For Si5GeC2 (Pmm2), the question is which biaxial strain in the (001) plane yields a mean nearest-neighbour distance of 2.1494 Å within 0.0006 Å. Calculations with GFN1-xTB, carried out in tblite 0.8.0, provide the answer. It should be kept in mind that the calculations were restricted to -0.5, 0, +0.5 and +1 %.

A first calculation at 0 % gives a value of 2.1536 Å. The current value is too high, and the physics offers a clear guide here: stretching a crystal usually moves its atoms apart. Following this, the search turns to -0.5 %, where the value is 2.1493 Å. That result is close enough to the target, so no further runs are needed. In total the search took two runs.